Among films that contain sodium, a crystal with a given ionisation energy

Here 11 films that contain sodium are searched for an ionisation energy of 4.971 eV, within 0.100 eV, with one candidate at a time calculated by PBE in GPAW 26.7.0. Earlier calculations provide the band gap for every candidate, as collected in the following table.

\begin{tabular}{lrrr}
\hline
candidate & crystal structure & film & band gap (eV) \\
\hline
KNaGeF6(110) & F-43m & 11.7 Å & 5.247 \\
NaAgO(110) & half-Heusler & 6.0 Å & 0.466 \\
Na3ICl2(10-10) & P-3m1 & 11.0 Å & 3.143 \\
NaS2(110) & I-42d & 3.4 Å & 2.313 \\
Na6PbO5(100) & I4mm & 11.7 Å & 0.187 \\
KNaTe(001) & Pnma & 4.7 Å & 1.857 \\
NaBiS2(11-20) & R-3m & 4.1 Å & 2.276 \\
NaYS2(11-20) & R-3m & 6.0 Å & 1.691 \\
NaLiC2(100) & Imm2 & 6.1 Å & 3.367 \\
Na5I2Cl3(100) & C2/m & 12.3 Å & 3.711 \\
NaLaTi2O6(100) & I-42m & 10.9 Å & 2.487 \\
\hline
\end{tabular}

For films that contain sodium, earlier results indicate that the ionisation energy is mostly higher where the band gap is larger. The search uses this as a guide.

For KNaGeF6(110), the first candidate, the result is 8.313 eV.

With the result above the target, KNaTe(001) is chosen for its smaller band gap of 1.857 eV. It gives 3.176 eV.

On a straight line through the two latest results, the target lies near a band gap of 3.042 eV. Among the remaining candidates, Na3ICl2(10-10) (3.143 eV) is closest and yields 5.730 eV.

By a linear estimate from the last two results, the target corresponds to a band gap of about 2.761 eV. The closest remaining candidate, NaLaTi2O6(100) at 2.487 eV, gives 6.283 eV.

Contrary to the rule of thumb, NaLaTi2O6(100) moved the result away from the target. The band gap therefore does not decide everything, and the search continues. With the result above the target, NaBiS2(11-20) is chosen for its smaller band gap of 2.276 eV. It gives 4.937 eV.

Since this is within the tolerance of the target value, this crystal is the one that was looked for, found after five runs.